**Adjusting the share of O replaced by S to reach a required density of Li4GeO4 (Cmcm)**

At which share of O replaced by S does the density of Li4GeO4 (Cmcm) come to 2.199 g/cm³, within 0.040 g/cm³? This was determined from PBE calculations in ABINIT 10.8.3. Apart from 0, 12.5, 50, 75 and 100 %, no settings are accessible to the runs.

The first run, at 75 %, gives 2.369 g/cm³.

This is too high, and from one run the direction to go is not known, so a second run is made at 100 %. It gives 2.213 g/cm³.

This meets the target: at 100 %, 2.213 g/cm³ is obtained, after two runs in total.